The question is what strain along [110] under uniaxial stress brings the density of Ti2TaNbRu4 (P4/mmm) to 10.465 g/cm³, give or take 0.005 g/cm³. It is settled by PBE calculations in VASP. The available settings are -2, -1, 0, +1 and +2 %, and no others.

At 0 %, the first calculation gives 10.487 g/cm³. The value so far is too high. Since stretching a crystal usually lowers its density, the next setting is +1 %, on the side this points to. It gives 10.466 g/cm³. This is close enough, and the search ends.